Which of 11 films that contain magnesium has an ionisation energy of 5.56 eV, within 0.03 eV? The ionisation energy is calculated with LDA in SIESTA 5.4.2, one candidate at a time. Before these calculations, each structure was relaxed with r2SCAN. Each candidate's band gap is already known from earlier calculations, as listed below.

| candidate | crystal structure | film | band gap (eV) |
|---|---|---|---|
| MgZn2Cd2Te5(11-20) | R3m | 4.5 Å | 2.462 |
| Mg3HgSe2S2(11-20) | P3m1 | 4.1 Å | 2.575 |
| MgZn2Cd3O6(10-10) | P31m | 10.1 Å | 0.959 |
| Mg2SeS(110) | P4/mmm | 10.6 Å | 2.297 |
| Mg2TaN3(010) | C2/m | 13.9 Å | 0.254 |
| MgZnCd3Te5(11-20) | R3m | 9.0 Å | 1.703 |
| MgTe(001) | rock salt | 11.9 Å | 0.674 |
| MgCd4Te4S(010) | Cm | 9.1 Å | 1.678 |
| MgHgTe2(11-20) | R3m | 6.9 Å | 1.501 |
| MgHf2O5(001) | Cmcm | 10.4 Å | 3.790 |
| Mg2Zn2CdTe5(010) | Imm2 | 6.7 Å | 1.930 |

Earlier results for films that contain magnesium suggest that a larger band gap usually comes with a higher ionisation energy. The search uses this.

Starting with MgHf2O5(001) gives 5.61 eV.

The result exceeds the target, so a crystal with a smaller band gap follows. Mg3HgSe2S2(11-20), with 2.575 eV, gives 6.03 eV.

The result of Mg3HgSe2S2(11-20) is further from the target, not closer. So more than the band gap is at work. The search goes on. Since the value is too high, MgHgTe2(11-20) is tried next for its smaller band gap of 1.501 eV. It gives 5.45 eV.

Linear estimate: a band gap of about 1.705 eV. Nearest remaining candidate: MgZnCd3Te5(11-20), at 1.703 eV. Result: 5.52 eV.

Below the target. Mg2SeS(110) has a larger band gap, 2.297 eV, and gives 5.58 eV.

The result lies within the tolerance, so this is the crystal being sought.